The density of ZnAg2SiS4 (I-4) should come to 4.329 g/cm³, give or take 0.006 g/cm³. We vary the biaxial strain in the (001) plane and compute the density with SevenNet-l3i5 in SevenNet. The available settings are -4.5, -3, -1.5 and 0 %. No other settings can be run.

A first calculation at 0 % returns 4.247 g/cm³.

The current value is too low, and stretching a crystal usually lowers its density. We therefore try -3 % and get 4.325 g/cm³.

This is within the tolerance, so the search ends.